We search for the strain along [001] under uniaxial stress at which the volume per atom of TiNiSi2 (P4/mmm) equals 12.189 Å³ within 0.006 Å³, using LDA in VASP. Runs can only be done at 0, +0.8, +1.6 and +2.4 %. Nothing in between is available.

Starting at +0.8 %, the calculation returns 12.229 Å³.

So far the result is too high. It is known that stretching a crystal usually gives it more volume. This points to 0 % as the next setting, and it gives 12.193 Å³.

This meets the tolerance, which ends the search after two runs.